Target: a minimum direct gap of 5.31 eV for ScAlMgO4 (R3m), within 0.01 eV. Setting varied: strain along [11-20] under uniaxial stress. Method: LAK in VASP. Keep in mind that the geometries come from an earlier relaxation with PBEsol. For this question, the choice is limited to -1.6, -0.8, 0, +0.8 and +1.6 %, since those are the only settings at which runs are possible.

The first run, at 0 %, gives 5.37 eV. Too high. One run is not enough to know which way to go, so the next run is at -0.8 %. It gives 5.39 eV. The last two runs suggest, by a straight line, a setting of about +2.40 %. At +1.6 %, the closest available, the result is 5.31 eV. That meets the target within the tolerance, which ends the search after three runs.